Finding the biaxial strain in the (100) plane that gives GaInAsP (Pm) a chosen mean nearest-neighbour distance

The biaxial strain in the (100) plane is varied until the mean nearest-neighbour distance of GaInAsP (Pm) comes to 2.445 Å, within 0.003 Å. The runs use LDA in CP2K. The available settings are -3, -1.5, 0, +1.5 and +3 %, and no others can be run.

At 0 %, the first value is 2.429 Å.

So far the result is too low. It is known that stretching a crystal usually moves its atoms apart. This points to +1.5 % as the next setting, which gives 2.445 Å.

This is within the tolerance. The search is complete.